# Finding the strain along [001] under uniaxial stress that gives Zr2HfTiO8 (P-42m) a chosen density

The question is which strain along [001] under uniaxial stress brings the density of Zr2HfTiO8 (P-42m) to 6.909 g/cm³, within 0.005 g/cm³. Calculations with PBEsol in VASP answer it. The available settings are -1.5, -0.75, 0, +0.75 and +1.5 %. No others can be run.

At 0 %, the first result is 6.953 g/cm³. The value so far is too high. It is known that stretching a crystal usually lowers its density. This points to +1.5 %. The run there gave 6.906 g/cm³. This is within the tolerance. The search ends.